Which of 10 films with (110) faces that contain oxygen has a band gap of 1.360 eV, within 0.200 eV? We calculate the band gap for one candidate at a time with r2SCAN in the unnamed plane-wave code. From earlier calculations, the mean nearest-neighbour distance of every candidate is already known:

```
candidate      crystal structure    film  mean nearest-neighbour distance (Å)
GeO2(110)                 rutile   9.4 Å                                1.841
HfSiO4(110)             I4_1/amd   7.0 Å                                1.715
Ba4P2O(110)                 Cmce  16.2 Å                                2.821
SnSiO4(110)               C222_1  10.2 Å                                1.687
NbO(110)                   Pm-3m   7.9 Å                                2.062
Ba2YNbO6(110)              Fm-3m  12.0 Å                                2.156
Mg2As2O7(110)               C2/m   5.2 Å                                1.739
MgVO3(110)                  Cmcm  14.0 Å                                1.793
IrO2(110)               I4_1/amd   8.2 Å                                1.923
SnPbO3(110)                 Cmcm   9.3 Å                                2.090
```

Earlier results for films with (110) faces that contain oxygen show that those with a larger mean nearest-neighbour distance mostly have a smaller band gap. This guides the choice of the next candidate.

For the first candidate, Ba2YNbO6(110), the calculation yields a band gap of 2.971 eV.

To bring the result down toward the target, we choose a larger mean nearest-neighbour distance: Ba4P2O(110) with 2.821 Å, giving 1.285 eV.

With this result, the crystal matches the target, and the search finishes.